Which of 14 crystals that contain germanium has an effective electron mass of 0.121 mₑ, within 0.020 mₑ? We calculate the effective electron mass one candidate at a time with PBE in CP2K. Earlier calculations give the band gap of each candidate:

```
candidate  structure  band gap (eV)
ScTaGe2O6      Fm-3m            1.6
Si2GeSnO8        R3m            2.9
ZrSi2GeO8       P2/m            1.4
Cd2SiGeO6         R3            1.8
Si3Ge7          Imm2            0.3
GeAs2S4         Pnma            0.7
ZrHfGe2O8       C222            2.7
YScSiGeO7         P1            4.5
YInSiGeO7         P1            3.1
Ge5SnN8          I-4            1.0
Zr3GeO8         Immm            2.0
ZrSi2GeO8         P3            4.3
Hf2SiGeO8      I-4m2            4.6
HfSi2GeO8     P222_1            3.1
```

Earlier results show that crystals that contain germanium with a larger band gap mostly have a larger effective electron mass. The selection follows this trend.

1. We start with HfSi2GeO8, whose effective electron mass comes out as 0.441 mₑ.
2. The value is too high. GeAs2S4, with a smaller band gap (0.7 eV), gives 0.293 mₑ.
3. The result exceeds the target. Next is Si3Ge7, with a smaller band gap of 0.3 eV, which yields 0.125 mₑ.

This crystal meets the target of 0.121 mₑ, ending the search after three runs.